Which of 10 crystals of space group P-31m that contain nitrogen has a density of 7.0 g/cm³, within 0.4 g/cm³? We calculate the density with PET-OMat-S in UPET 0.3.1, one candidate at a time. Already known for each candidate is the mean atomic mass, listed here:

| candidate | mean atomic mass (u) |
|---|---|
| Cr2N | 39.3 |
| HfW5N6 | 98.5 |
| Ti2N | 36.6 |
| V2N | 38.6 |
| Nb2N | 66.6 |
| Ta2N | 125.3 |
| Zr3C2N | 52.0 |
| V6PN2 | 40.5 |
| Fe2N | 41.9 |
| Mo2N | 68.6 |

The choice follows a trend seen in earlier results for crystals of space group P-31m that contain nitrogen. Those with a higher mean atomic mass mostly have a higher density.

The first candidate is Ti2N, with a density of 4.9 g/cm³. The result falls short of the target. We move to a higher mean atomic mass and pick Zr3C2N (52.0 u), which gives 6.8 g/cm³. This is the crystal sought. The search takes two runs in all.